**Finding the thickness of a film with (110) faces that gives MgHfN2 (I-42d) the wanted mean nearest-neighbour distance**

For MgHfN2 (I-42d), the mean nearest-neighbour distance should come to 2.0319 Å, within 0.0030 Å, and the task is to find the thickness of a film with (110) faces that does this. Calculations are made with PBE in VASP 6.6.1. The calculations can be set up at 3.4, 5.1, 6.9 and 8.6 Å, and at no other settings.

First run: at 3.4 Å, the value is 1.9611 Å. The starting point was the extreme setting, and the value it produced was too low. Because no setting lies further out, the remaining candidates are all on one side. Running 6.9 Å gives 2.0168 Å. That moved toward the target without reaching it. Going further, to 8.6 Å, gives 2.0304 Å. The result is within the tolerance, so no further runs are needed. The search took three runs in total.